## Finding the thickness of a film with (0001) faces that gives SiO2 (P3_121) a chosen minimum direct gap

The target is a minimum direct gap of 3.91 eV for SiO2 (P3_121), with a tolerance of 0.01 eV. Runs with PBE in VASP are made at different values of the thickness of a film with (0001) faces until it is met. All calculations start from structures that had been relaxed with PBEsol. The accessible settings are limited to 5.5, 9.1, 12.7 and 16.4 Å.

At 9.1 Å, the first calculation gives 3.80 eV. This value is too low. One run does not show which way to move, so a second run is made at 5.5 Å. It gives 3.64 eV.

The value moved away from the target. A run on the opposite side, at 16.4 Å, gives 3.91 eV. With this value the target is reached within the tolerance. The search is complete.